We look for the strain along [010] under uniaxial stress at which VAlAg4O6 (F222) has a volume per atom of 12.59 Å³. A deviation of up to 0.01 Å³ is accepted. The calculations use PBE in VASP. The available settings are limited to 0, +1, +2 and +3 %.

A first calculation at 0 % yields 12.45 Å³. At this point the value is too low. The relevant fact is that stretching a crystal usually gives it more volume. This points to +1 % as the next setting. The run gives 12.51 Å³.

The last two runs define a straight line. That line meets the target at about +2.3 %. The next run is at the nearest available setting, +2 %, and gives 12.57 Å³. The value moved toward the target without reaching it. The search continues in the same direction at +3 %. It yields 12.63 Å³. Between +2 % and +3 % the result passes the target of 12.59 Å³. Neither of these neighbouring settings lands within the tolerance. There is no further setting between them. The closest is +2 %, giving 12.57 Å³. Linear interpolation places the target at about +2.3 %.